Among 10 films that contain tellurium, I searched for one with an ionisation energy of 4.502 eV, to within 0.050 eV, calculating candidates one by one with PBEsol in GPAW 26.7.0.

The band gap of each candidate is known from earlier calculations:

| candidate | crystal structure | film | band gap (eV) |
|---|---|---|---|
| GaCuTe2(110) | – | 8 Å, Te at the surface | 0.836 |
| Pb2TeSe(100) | C2/m | 14.5 Å | 0.469 |
| Mg6Te5Se(10-10) | P-3m1 | 3.6 Å | 0.434 |
| YAgTe2(100) | P-42_1m | 13.8 Å | 0.845 |
| Cs2Te(010) | Pnma | 8.6 Å | 1.454 |
| ZnCdTeSe(11-20) | P3m1 | 8.5 Å | 1.572 |
| Mg3TeSeS(100) | Imm2 | 10.7 Å | 2.060 |
| ZnHg2Te2Se(100) | Imm2 | 8.8 Å | 0.733 |
| Cd3HgTe4(010) | Cm | 6.9 Å | 1.627 |
| ZnBe3Cd2Te3Se3(10-10) | P31m | 18.3 Å | 1.526 |

In earlier results for films that contain tellurium, the band gap and the ionisation energy mostly rise together, with a larger band gap usually meaning a higher ionisation energy. This guides my choice.

The first run, on ZnCdTeSe(11-20), gives 5.475 eV.

The result is too high. Next is YAgTe2(100), whose band gap is smaller at 0.845 eV, and it gives 5.360 eV.

That is too high, so I take a crystal with a smaller band gap: Mg6Te5Se(10-10), with 0.434 eV. It gives 4.529 eV.

The result for Mg6Te5Se(10-10) is 4.529 eV, which meets the target. In total I made three runs.